Screening crystals of space group P6/mmm that contain boron for product of resistivity and mean free path

To find which of 9 crystals of space group P6/mmm that contain boron has a product of resistivity and mean free path of 11.23 ×10⁻¹⁶ Ω m² within 0.70 ×10⁻¹⁶ Ω m², candidates are calculated singly with PBEsol in Quantum ESPRESSO. For each candidate, the volume per atom is known from earlier calculations:

```
candidate  volume per atom (Å³)
HfB2                        9.8
VB2                         7.7
NbB2                        9.1
MoB2                        8.6
ScB2                        9.8
TiB2                        8.4
ZrB2                       10.1
TaB2                        9.0
CrB2                        7.4
```

Earlier data on crystals of space group P6/mmm that contain boron show that the product of resistivity and mean free path is mostly larger where the volume per atom is larger. This holds for crystals of space group P6/mmm that contain boron and directs the search.

ZrB2 comes first and gives a product of resistivity and mean free path of 22.68 ×10⁻¹⁶ Ω m².

This is too high, so a crystal with a smaller volume per atom is next: TiB2, at 8.4 Å³. It gives 22.39 ×10⁻¹⁶ Ω m².

Too high, so the search moves to a smaller volume per atom. CrB2, with 7.4 Å³, gives 5.64 ×10⁻¹⁶ Ω m².

A straight line through the last two results puts the target at a volume per atom of about 7.7 Å³. VB2 comes nearest among those left, at 7.7 Å³, and gives 7.16 ×10⁻¹⁶ Ω m².

Over four runs, no crystal with the wanted volume per atom was found. The rule guiding the search, together with the results, puts this value between 7.7 Å³ and 8.4 Å³. None of the untried candidates lies in that interval. VB2 came closest, at 7.16 ×10⁻¹⁶ Ω m².